Which of 15 crystals of three elements has a maximum zone-centre phonon frequency without LO shift of 133 cm⁻¹, within 30 cm⁻¹? We calculate the maximum zone-centre phonon frequency without LO shift one candidate at a time with vdW-DF-C09 in SIESTA.

The mean atomic masses of the candidates, known in advance, are:

```
candidate         structure  mean atomic mass (u)
GeSiC2                P-6m2                  31.2
HfPtSi         half-Heusler                 133.9
Pb2TeSe                P3m1                 155.2
WMo3S8                 Pmm2                  60.7
Sb2Te2Se               R-3m                 115.5
ZnSiN2                  R3m                  30.4
Ni2CN                P4/mmm                  35.9
CsCdCl3    cubic perovskite                  70.3
NaGaSe2                R-3m                  62.7
Cs2BrF               P4/mbm                  91.2
BaPd2Bi2             P4/mmm                 153.6
FeNiPd2                P2/m                  81.8
HfNF           half-Heusler                  70.5
Al2PN                   R3m                  24.7
SrInSn             P6_3/mmc                 107.0
```

For crystals of three elements, earlier results link a higher mean atomic mass to a lower maximum zone-centre phonon frequency without LO shift in most cases. Candidates are picked with this in mind.

1. The first candidate is FeNiPd2, and its maximum zone-centre phonon frequency without LO shift comes out as 280 cm⁻¹.
2. Too high. The next choice is SrInSn, whose mean atomic mass of 107.0 u is higher, and its result is 164 cm⁻¹.
3. A linear estimate from the last two results gives a mean atomic mass of about 113.7 u. The closest remaining candidate is Sb2Te2Se, at 115.5 u, which yields 183 cm⁻¹.
4. The result for Sb2Te2Se moved away from the target, against the rule of thumb, so the mean atomic mass is not all that counts. The search continues. To bring the value down, the next candidate has a higher mean atomic mass. This is HfPtSi at 133.9 u, giving 273 cm⁻¹.
5. Contrary to the rule of thumb, the result for HfPtSi is further from the target. So the mean atomic mass does not fully determine the outcome. The search goes on. To bring the value down, the next candidate has a higher mean atomic mass. This is Pb2TeSe at 155.2 u, giving 130 cm⁻¹.

The result is close enough to 133 cm⁻¹, and this crystal completes the search.